## Setting the density of Y2O3 (P-3m1) through the choice of biaxial strain in the (0001) plane

The aim is the biaxial strain in the (0001) plane that brings the density of Y2O3 (P-3m1) to 5.597 g/cm³, within 0.007 g/cm³. Calculations with PBEsol in the unnamed plane-wave code answer this. The accessible settings are limited to 0, +0.8, +1.6 and +2.4 %.

The calculation at 0 % comes first and gives 5.659 g/cm³.

The current value is too high, and stretching a crystal usually lowers its density. Accordingly, +1.6 % is tried next and yields 5.583 g/cm³.

The results at 0 % and +1.6 % bracket the target. A run at +0.8 %, between the two, gives 5.620 g/cm³.

The target of 5.597 g/cm³ falls between the results for +0.8 % and +1.6 %, two adjacent settings, and no available setting reaches it within tolerance. The closest run is +1.6 %, giving 5.583 g/cm³. Straight-line interpolation puts the target at roughly +1.30 %.